Screening crystals that contain mercury for a target formation energy

Among 11 crystals that contain mercury, I looked for one with a formation energy of -1.4010 eV/atom within 0.0600 eV/atom, calculating the formation energy with PBE+D3(BJ) in GPAW for one candidate at a time. The following table lists the mean atomic mass, already known for every candidate.

```
candidate          mean atomic mass (u)
Ga2HgSe4 (I-4)                     93.7
TiHgCl2O2 (Pmm2)                   58.6
GaHgTe2 (P-6m2)                   131.4
Hg6Si2O7 (C2/m)                    91.4
TiHgBi2O6 (P4mm)                   76.2
Hg2SiO4 (Fddd)                     70.5
MgHg2SeS2 (I-4m2)                  94.8
HgSnSe3 (P3m1)                    111.2
Zn2HgBiP (P4mm)                   114.3
CdHgAsCl (P3m1)                   105.8
BeHg2Te3 (P3m1)                   132.2
```

I chose candidates using a trend seen in earlier results for crystals that contain mercury: those with a higher mean atomic mass mostly also have a higher formation energy.

1. The first candidate was TiHgCl2O2, for which I obtained a formation energy of -1.6345 eV/atom.
2. With the result too low, I selected Hg2SiO4, which has a higher mean atomic mass of 70.5 u. It yielded -1.3673 eV/atom.

This matches the target of -1.4010 eV/atom within the tolerance, so the search ended here after two runs.